We searched for the biaxial strain in the (100) plane that gave GaIn4Sb3As2 (Cm) a density of 5.62 g/cm³, within 0.01 g/cm³. The calculations used PBEsol in VASP 6.6.1. Runs were possible only at -0.75, 0, +0.75 and +1.5 %.

First we tried 0 %. That gave 5.64 g/cm³. So far the result was too high. It is known that stretching a crystal usually lowers its density. That pointed to +1.5 % as the next setting. The run gave 5.54 g/cm³. One result at 0 % was on one side and one at +1.5 % on the other. We ran at +0.75 %, between them, and got 5.59 g/cm³. Results for the neighbouring settings 0 % and +0.75 % bracketed the target of 5.62 g/cm³. Neither was close enough. The best was 0 %, with 5.64 g/cm³. A straight line between the two results hit the target at about +0.30 %. No setting was found.